### Finding the pressure that gives LuNbSiGeO8 (I-4m2) a desired volume per atom

We want to find the pressure at which LuNbSiGeO8 (I-4m2) has a volume per atom of 11.43 Å³, to within 0.02 Å³, using rVV10 calculations in the unnamed code. Calculations are available only at the following settings: 0, 2, 4 and 8 GPa.

The search opens with a run at 0 GPa, which gives 11.67 Å³. The value so far is too high. Since pressure lowers the volume per atom, the next setting to try is 4 GPa, which gives 11.44 Å³. That is close enough to the target of 11.43 Å³, and the search stops.